Finding the isotropic strain at which ZnGeP2 (chalcopyrite) reaches a chosen minimum direct gap

In this exercise we ask at which isotropic strain the minimum direct gap of ZnGeP2 (chalcopyrite) reaches 1.13 eV, within 0.01 eV. We answer the question with LDA calculations in the unnamed plane-wave code. The set of possible settings is fixed: runs can be made at -3, -2.25, -1.5, -0.75 and 0 %, but not at any other value.

The first calculation, at 0 %, yields 1.18 eV. Since the first run already sat at an end of the range and came out too high, the search can only move the other way. −1.5 % gives 1.08 eV.

The linear estimate based on the last two runs is about −0.75 %. Since −0.75 % is the nearest setting we have, we run there and find 1.13 eV. That is close enough to the target of 1.13 eV, and the search stops after three runs.